# A chosen uniaxial stress for SnS (Cmcm), reached by varying the strain along [010] under uniaxial stress

At which strain along [010] under uniaxial stress does the uniaxial stress of SnS (Cmcm) reach -0.50 GPa, within 0.09 GPa? Calculations with rev-vdW-DF2 in VASP should answer this. Only a fixed set of settings can be run here: -1.6, -0.8, +0.8 and +1.6 %.

At +1.6 %, the result is 0.77 GPa. The value so far is too high. Since more stretching needs more tensile stress, the next setting to try is +0.8 %. It gives 0.41 GPa.

That was the right way, though not far enough. A run further on, at -1.6 %, gives -0.97 GPa. The linear estimate from the last two runs is about -0.78 %. The closest available setting is -0.8 %, and it gives -0.46 GPa. Close enough to the target of -0.50 GPa. The search ends after four runs.

Every calculation mentioned above appears below, in running order.

```
strain (%)  uniaxial stress (GPa)
1.6                          0.77
0.8                          0.41
-1.6                        -0.97
-0.8                        -0.46
```